I looked for the biaxial strain in the (100) plane at which Al2Ru (Fddd) has a strain normal to the plane of 0.29 %, allowing 0.05 % either way, and used rev-vdW-DF2 in CP2K 2026.2 for every run. The settings are limited to -1, -0.5, +0.5 and +1 %, so any run has to use one of them.

My first run was at +0.5 %. It gave -0.25 %.
The current value is too low. A crystal that is stretched in a plane usually gets thinner across it, so I chose -0.5 % as the next setting. It gave 0.26 %.
Since this lies within the tolerance, no further runs were needed. The search took two runs in total.